**Screening crystals that contain oxygen for a crystal with a given density**

To find a crystal among 9 crystals that contain oxygen whose density is 10.3 g/cm³, within 0.2 g/cm³, we run CHGNet 0.3.0 calculations in the chgnet package for one candidate at a time. Below we list the mean atomic mass of all candidates, which is already known.

```
candidate  structure  mean atomic mass (u)
ZrHf3O8        P-42m                  62.9
WSn3O8            P2                  55.7
Li2SnO2        P-3m1                  32.9
TiGeO4        P2_1/c                  30.7
ZrGeO4        Pmn2_1                  38.0
HfO2        P4_2/nmc                  70.2
Mn3O4          F-43m                  32.7
GeSnO4          Cmmm                  42.6
Zr2HfTiO8       P2/m                  44.7
```

Earlier results help here. Among crystals that contain oxygen, those whose mean atomic mass is higher mostly have a density that is higher, and this guides the choice.

Starting with GeSnO4, we obtain 6.3 g/cm³. Being below the target, this points to a higher mean atomic mass, so we try HfO2 at 70.2 u. It yields 10.3 g/cm³. This is the crystal we wanted, and the search ended after two runs.